### The mean nearest-neighbour distance of RbTiCuN2 (P-4m2) as a function of the strain along [001] under uniaxial stress

This part of the report searches for the strain along [001] under uniaxial stress that gives RbTiCuN2 (P-4m2) a mean nearest-neighbour distance of 2.1906 Å, within 0.0005 Å, based on calculations with PBEsol in Quantum ESPRESSO. Only the settings -0.75, 0, +0.75 and +1.5 % were available for the runs.

Starting at -0.75 %, the calculation returns 2.1836 Å. Physics gives a clear hint here: stretching a crystal usually moves its atoms apart. With the value too low, the next setting to try was +0.75 %, and it produced 2.1903 Å. This is close enough to the target of 2.1906 Å, so the search ended after two runs.